### A hunt through crystals of four elements for a target band gap

Which of 13 crystals of four elements has a band gap of 1.4 eV, within 0.1 eV? To find out, we calculate the band gap with SCAN in GPAW, one candidate at a time. The structures themselves were not relaxed in these calculations. That step had been done earlier with PBEsol. The table below gives the mean atomic mass, which is known for all candidates:

```
candidate   structure  mean atomic mass (u)
Si2GeSnO8          P2                    31
Ba2TiSnO6      P4/mmm                    54
BaZr2PbO6        Pmm2                    62
Cs2YAgCl6      P4/mmm                    68
NaAgH2F4         C2/m                    26
Li4ZrTiO6          C2                    22
Ti2GeSnO8         P-1                    35
ScGa2InSe6         R3                    77
YInSi2O7           C2                    34
Sr2TiSnO6      P4/mmm                    44
ZrTiGe2O6        P4mm                    38
TaZn2BAs4         I-4                    78
AlGa3As2P2       P3m1                    56
```

Among crystals of four elements, a higher mean atomic mass has mostly gone together with a smaller band gap in earlier results. That helps decide which candidate to try.

YInSi2O7 goes first, and its band gap comes out at 4.3 eV. The value lies above the target. A crystal with a higher mean atomic mass should help, so TaZn2BAs4 (78 u) is next, giving 0.3 eV. The linear estimate from the last two results is a mean atomic mass of about 66 u. That makes Cs2YAgCl6, with 68 u, the nearest remaining match, and it gives 0.6 eV. The result is below the target, so we turn to a crystal with a lower mean atomic mass, namely AlGa3As2P2 (56 u), which gives 1.4 eV. That matches the target of 1.4 eV, so this crystal is the one the search was after.